A search of crystals of three elements for a prescribed mean nearest-neighbour distance

Calculations with r2SCAN in the unnamed plane-wave code are used to find, among 12 crystals of three elements, one with a mean nearest-neighbour distance of 2.095 Å within 0.030 Å. Each calculation treats a single candidate.

The following table lists the candidates together with the mean atomic mass of each, already known.

```
candidate  structure  mean atomic mass (u)
Zr3HfC4       P4/mmm                    63
HfTiTe2        P-62m                   120
WSiO4           Cmmm                    46
TiNbO4         I-4m2                    34
CaAg2Ge2      I4/mmm                    80
CuAgRu          P3m1                    91
Si2Ge3Sn       I-4m2                    65
Zr3NbC4        Pm-3m                    52
Hf2Al3C4    P6_3/mmc                    54
CdGeN2          R-3m                    53
MgHg3O4         P3m1                    86
Cu2AgRu         P3m1                    84
```

The selection relies on a trend found earlier for crystals of three elements: a higher mean atomic mass mostly accompanies a larger mean nearest-neighbour distance.

For WSiO4, the first candidate, the calculation gives 1.807 Å.

Too low a result calls for a higher mean atomic mass. The candidate Si2Ge3Sn, at 65 u, gives 2.455 Å.

A linear estimate from the last two results puts the target near a mean atomic mass of 54 u. The closest remaining candidate is Hf2Al3C4, with 54 u, which yields 2.095 Å.

The crystal sought has thereby been found, after three runs in total.